We want the mean nearest-neighbour distance of CdZnS2 (P3m1) at 2.3807 Å, within 0.0010 Å, and need the biaxial strain in the (0001) plane that gets us there. Method: PBEsol, program: VASP 6.6.1. The available settings are limited to -1, 0, +1 and +2 %, and the answer must be sought among these.

The first run, at 0 %, gives 2.3733 Å. The value so far is too low. Since stretching a crystal usually moves its atoms apart, the next run uses +2 %, which gives 2.3881 Å. From a straight line through the two latest results, the target should be near +1.0 %. At +1 %, the closest option, the result is 2.3807 Å. That matches 2.3807 Å within the tolerance. Search finished.